Which of 11 crystals that contain vanadium has a formation energy of −0.8460 eV/atom, within 0.0400 eV/atom? To find out, the formation energy is calculated for one candidate at a time with r2SCAN in GPAW.

We already have the mean atomic mass for all candidates, and it is listed below.

| candidate | mean atomic mass (u) |
|---|---|
| V2Pb3O8 (C2) | 65.5 |
| NbVCN (P3m1) | 42.5 |
| Ti2NbVN4 (C2/m) | 37.0 |
| VCu3 (P4/mmm) | 60.4 |
| Ta2NbVN4 (Amm2) | 70.2 |
| ScZr5VTe2 (Amm2) | 89.7 |
| Sc4Zr2VTe2 (Amm2) | 74.3 |
| Ta3V2C5 (C2/m) | 70.5 |
| Ti3VSi4 (Pm) | 38.4 |
| Ta3VB4 (Cm) | 79.6 |
| VPt2Si3 (Pmc2_1) | 87.6 |

Since earlier results for crystals that contain vanadium show that a higher mean atomic mass mostly goes with a higher formation energy, the mean atomic mass of each candidate serves as a guide in choosing which one to try.

For the first candidate, Ti2NbVN4, the formation energy is found to be −1.5267 eV/atom.

Since the value lies below the target, we turn to a crystal with a higher mean atomic mass, namely VCu3 with 60.4 u, and obtain 0.0661 eV/atom.

If the last two results are joined by a straight line, the target falls at a mean atomic mass of about 47.0 u. The nearest candidate still available is NbVCN, at 42.5 u, with a result of −0.8438 eV/atom.

With that, the search is over, since this crystal matches the target within the tolerance after three runs.